**Biaxial strain in the (001) plane and the density of ZrTiSi2Ge2 (P2)**

This part of the data set records a search for the biaxial strain in the (001) plane that brings the density of ZrTiSi2Ge2 (P2) to 5.795 g/cm³, to within 0.009 g/cm³, using calculations with PBE in VASP. Runs can be carried out at -1, -0.5, 0, +0.5 and +1 % and at no other settings.

Starting at 0 %, the value obtained is 5.748 g/cm³. The result up to here was too low. Given that stretching a crystal usually lowers its density, the appropriate next setting was -0.5 %, and it gave 5.795 g/cm³. The result falls within the tolerance around the target 5.795 g/cm³, which ended the search after two runs.